We are looking for an electron affinity of 4.452 eV, within 0.100 eV, among 12 films that contain selenium. The electron affinity is calculated for one crystal at a time, with HSE06 in VASP. Before these calculations, the crystal structures had been relaxed with PBE. The table below lists the band gap of each candidate, known from earlier calculations.

\begin{tabular}{lrrr}
\hline
candidate & crystal structure & film & band gap (eV) \\
\hline
InAgSe2(110) & I-42d & 10.9 Å & 1.8 \\
CaSe(110) & rock salt & 6.3 Å & 2.0 \\
SnPb2Te2Se(10-10) & P-3m1 & 7.8 Å & 1.1 \\
Mg2SeS(11-20) & R3m & 10.3 Å & 3.8 \\
HgSe(110) & zinc blende & 8.9 Å & 1.3 \\
Mg4TeSe3(11-20) & R3m & 4.3 Å & 3.7 \\
Cd5Te3Se2(010) & Cm & 9.1 Å & 2.1 \\
Cd2TeSe(10-10) & – & 8 Å, Te at the surface & 1.8 \\
Li4SeS(11-20) & R-3m & 6.2 Å & 3.9 \\
Hg2TeSe(11-20) & P3m1 & 9.1 Å & 1.3 \\
Si3Se2O4(100) & – & 8 Å, Se at the surface & 4.6 \\
Na2Au2TeSe(010) & Amm2 & 9.3 Å & 2.9 \\
\hline
\end{tabular}

To choose the next candidate, we use a trend from earlier results for films that contain selenium: where the band gap is larger, the electron affinity is mostly smaller.

Starting with HgSe(110), we get 4.601 eV. Too high a result points to a larger band gap, and InAgSe2(110), at 1.8 eV, is calculated next, yielding 4.483 eV. The result is close enough, so the search can stop here with this crystal.